We look for the share of Hf replaced by Ti that brings the density of HfSe2 (Pca2_1) to 5.8 g/cm³, allowing a tolerance of 0.1 g/cm³. The calculations use PBEsol in VASP. Calculations are available only at 0, 25, 50, 75 and 100 %, so the answer has to be one of these settings.

The search opens with a run at 0 %, which gives 8.4 g/cm³. Starting from the end of the range gave a value that was too high. That leaves settings on one side only. With 50 % the result is 7.2 g/cm³. We are closer but not there yet. Going further, to 75 %, yields 6.5 g/cm³. Fitting a straight line to the last two runs puts the target at about 100 %. We take 100 %, as close as we can get, and find 5.8 g/cm³. This lies within the tolerance, so 5.8 g/cm³ counts as reached after four runs in total.